The aim is the thickness of a film with (10-10) faces that brings the density of states near the Fermi level of NiRu (R-3m) to 2.02 states/eV per atom, within 0.02 states/eV per atom. Calculations with PBE in VASP 6.6.1 answer this. The accessible settings are limited to 3.8, 4.5, 5.3 and 6.1 Å.

Starting at 4.5 Å, the result is 2.05 states/eV per atom. The value is too high. Since a single run gives no direction, a second run follows at 5.3 Å, giving 2.01 states/eV per atom. This lies within tolerance, so the search stops after two runs.